To identify which of 14 crystals of space group I-4m2 has a minimum optical phonon frequency of 16.5 cm⁻¹ within 3.0 cm⁻¹, we compute the minimum optical phonon frequency of individual candidates sequentially with PBE in the unnamed plane-wave code.

For each candidate, the bulk modulus has been determined in earlier calculations. These values are collected below.

| candidate | bulk modulus (GPa) |
|---|---|
| Si9Sn | 80.83 |
| LuMnCoSi2 | 139.00 |
| Ti2Mo2CN | 191.31 |
| Ga3BiAs2 | 49.45 |
| ZnCd2Se2S | 51.18 |
| HfCoNiSi2 | 177.48 |
| Hg3TeS2 | 43.57 |
| AlGa4As5 | 62.11 |
| AlGa4Sb5 | 45.23 |
| AlGa4P5 | 78.00 |
| Si2Ge3Sn | 62.52 |
| In3As2P | 51.81 |
| BeCd2Se2S | 55.88 |
| TiWO4 | 176.90 |

Among crystals of space group I-4m2, previous calculations indicate that a higher bulk modulus generally accompanies a higher minimum optical phonon frequency, and the selection is made accordingly. We begin with In3As2P, for which the minimum optical phonon frequency comes out as 49.6 cm⁻¹. The result being too high, the search proceeds to Hg3TeS2, whose bulk modulus of 43.57 GPa is lower. It returns 16.2 cm⁻¹. Accordingly, this is the crystal in question, and the search ends here.